### Finding the biaxial strain in the (001) plane at which GaBAs2 (P-4m2) reaches a given density

Using PBEsol in GPAW 26.7.0, we search for the biaxial strain in the (001) plane at which the density of GaBAs2 (P-4m2) lies within 0.010 g/cm³ of 5.391 g/cm³. Only the settings -2, -1, 0, +1 and +2 % are open to calculation, so the search proceeds over this list alone.

At 0 %, the starting point, the result is 5.318 g/cm³.

At this stage the value is too low. It is known that stretching a crystal usually lowers its density, and so the setting -1 % should bring the value closer to the target. The run gives 5.389 g/cm³. The result is within the tolerance of the target, so we stop here, having made two runs.